Our question concerns InSb (zinc blende): what biaxial strain in the (111) plane brings its in-plane stress to -0.93 GPa, give or take 0.20 GPa? To find out, we run PBEsol calculations in Quantum ESPRESSO 7.5. The calculations in this exercise can only be run at the following settings: -2, -1, +1 and +2 %.

At +2 %, where we start, the calculation gives 1.65 GPa. Since the value is too high and more stretching needs more tensile stress, there is no need to test settings on the other side. The next run, at -1 %, produces -0.93 GPa. Since the value now falls within the tolerance, no further runs are needed, and the search finishes after two runs.